**Adjustment of pressure to obtain a prescribed lattice parameter a for PbTe (rock salt)**

It is to be determined at which pressure the lattice parameter a of PbTe (rock salt) reaches 6.3027 Å, within 0.0040 Å. This is answered by calculations with LDA in GPAW 26.7.0. Calculations can be performed only at 0, 0.5, 1, 1.5 and 2 GPa.

The initial setting is 0 GPa, for which the calculation gives 6.3650 Å. So far the result is too high. It is known that pressure usually shortens the lattice parameters. The search is therefore moved to 1 GPa, and 6.3235 Å is obtained. A straight line through the last two runs reaches the target at about 1.50 GPa. The nearest available setting, 1.5 GPa, is used next and gives 6.3047 Å. The target is thereby met within the tolerance, so no further runs are made.